Finding the pressure that gives NaHO (Cmcm) a target lattice parameter a

The aim of this search is to find the pressure at which the lattice parameter a of NaHO (Cmcm) reaches 3.45 Å, within 0.01 Å. Each run is a SevenNet-0 calculation in SevenNet 0.13.0. Runs are available only at the following settings: 0, 1.5, 3 and 6 GPa.

The first run, at 1.5 GPa, gives 3.41 Å.

The next setting follows from the fact that pressure usually shortens the lattice parameters. Since the value so far is too low, the run is made at 0 GPa, and the result is 3.45 Å. The search is complete after two runs, because this value is within the tolerance.